Finding the share of Sc replaced by Ga that gives Sc2O3 (R-3c) a chosen mean nearest-neighbour distance

At which share of Sc replaced by Ga does Sc2O3 (R-3c) reach a mean nearest-neighbour distance of 2.0291 Å, within 0.0060 Å? We answer this with MACE-MPA-0 calculations in MACE. Any run has to use one of 0, 25, 50, 75 and 100 %.

Starting at 0 %, the calculation yields 2.0774 Å. Because the first run already sat at one end of the range and came out too high, the search can only move to one side. With 50 %, the result is 1.9761 Å. Linearly, the last two runs point to about 24 %. Running at 25 %, the nearest available, yields 2.0280 Å. Since this falls within the tolerance, no further run is needed.